### Searching crystals of space group I4/mmm for a wanted transverse speed of sound

The question is which of 11 crystals of space group I4/mmm has a transverse speed of sound of 2.621 km/s, within 0.200 km/s. The transverse speed of sound is calculated with PET-OMat-S in UPET, one candidate at a time. The mean nearest-neighbour distance for each candidate, from earlier calculations:

```
candidate	mean nearest-neighbour distance (Å)
ZrBe12	2.1846
SrMnPb2	3.0875
CrSi2	2.4681
V2W	2.6438
FeCo8	2.4593
MnFeNi4Pt2	2.6042
ZrRu2Si2	2.5068
VPt8	2.7187
SnPb2SeS2	2.9816
Ni2Mo3Si10	2.4174
LaMn4Ga8	2.6651
```

Earlier results for crystals of space group I4/mmm point to a rule that holds for most of them: a larger mean nearest-neighbour distance goes with a lower transverse speed of sound. The candidates were picked on that basis. For CrSi2, the first candidate, the result is 5.683 km/s. Above the target. SnPb2SeS2 has a larger mean nearest-neighbour distance, 2.9816 Å, and gives 1.840 km/s. The result is below the target, so I took VPt8, with a smaller mean nearest-neighbour distance of 2.7187 Å. It gives 1.916 km/s. The value is too low, so a smaller mean nearest-neighbour distance is needed. MnFeNi4Pt2, at 2.6042 Å, gives 2.787 km/s. So this crystal is the one that was wanted, and no further candidates need to be checked.